Calculations with PBE+D3(BJ) in VASP are used to find the biaxial strain in the (0001) plane that brings the mean nearest-neighbour distance of Mo2TeS3 (P3m1) to 2.4315 Å, within 0.0010 Å. Calculations are available only at the following settings: -4.5, -3, -1.5 and 0 %.

The run at 0 % comes first and gives 2.4581 Å.

The value so far is too high. Since stretching a crystal usually moves its atoms apart, the next run uses -1.5 %, which gives 2.4484 Å.

A linear estimate from the last two runs points to about -4.1 %. The closest setting available is -4.5 %, which gives 2.4314 Å.

The result meets the target of 2.4315 Å within the tolerance, so no further run is needed. The search took three runs.